## Adjusting the biaxial strain in the (100) plane to reach a target volume per atom in HfTiS4 (I-4m2)

We look for the biaxial strain in the (100) plane at which HfTiS4 (I-4m2) has a volume per atom of 21.790 Å³. A result within 0.030 Å³ of this counts as a match. All runs use PBE in CP2K 2026.2. To answer this, we work with a short list of settings: 0, +0.5, +1 and +1.5 %. No other settings can be used for the runs.

Our first calculation is at +1.5 %, and the result is 22.302 Å³.

The value so far is too high. We know that stretching a crystal usually gives it more volume, so the next setting should lie on the side this points to. We try +1 %, which gives 22.129 Å³.

A straight line through the last two runs reaches the target at about +0.02 %. The nearest setting available is 0 %, and it gives 21.771 Å³.

This is within the tolerance, so we stop. In total the search needed three runs.